### Search among crystals that contain phosphorus for a given effective hole mass

Among 12 crystals that contain phosphorus, we search for one with an effective hole mass of 0.21 mₑ, within 0.01 mₑ. Candidates are calculated one at a time with r2SCAN in the unnamed plane-wave code.

From earlier calculations, the candidates have the following band gaps.

```
candidate    structure  band gap (eV)
CdSnAsP             Cc           0.35
GaIn5As3P3        P31m           0.52
Al3As2P           Imm2           1.79
AlIn3AsP3           Cm           1.39
Ga2InAsP2           Cc           1.34
Ga3InSbP3          R3m           0.56
Al3Ga3AsP5        P3m1           1.61
Al2GaAsP2           Cm           1.78
Cd2Ge2As3P          C2           0.38
PNO         I2_12_12_1           5.81
GaIn3SbP3          R3m           0.41
ZnSiP2           P-4m2           0.99
```

In crystals that contain phosphorus, earlier results link a larger band gap mostly to a larger effective hole mass. This trend guides which candidate comes next.

The search begins with GaIn3SbP3, at 0.12 mₑ. The value is below the target. A candidate with a larger band gap, Ga3InSbP3 at 0.56 eV, gives 0.21 mₑ. The result is within tolerance, and the search ends with this crystal after two runs.